Here it is shown how the biaxial strain in the (110) plane can be found at which the band gap of PbO (P4/nmm) equals 1.238 eV to within 0.020 eV. Each run is a calculation with optB88-vdW in VASP 6.6.1. For this question, the settings at which runs can be carried out are -1.5, 0, +1.5 and +3 %, and no others.

The first run is made at 0 %, and a value of 1.371 eV is obtained.

This value is too high. From a single run it cannot be told in which direction to go, so a second run is made at -1.5 %. It gives 1.247 eV. The required accuracy has been reached, and the search is finished with two runs.